For Ga3InTe4 (P3m1), we search for the strain along [1-100] under uniaxial stress that brings the density to 5.51 g/cm³ within 0.01 g/cm³. Each run is a PBE+D3(BJ) calculation in VASP. Keep in mind that calculations can be run only at -2, -1, 0, +1 and +2 %, so the answer has to be one of these settings.

The search begins at 0 %, with a result of 5.56 g/cm³. The result so far is too high, and stretching a crystal usually lowers its density. On that basis the search continues with +2 %, which returns 5.51 g/cm³. Since this is within the tolerance, we stop here.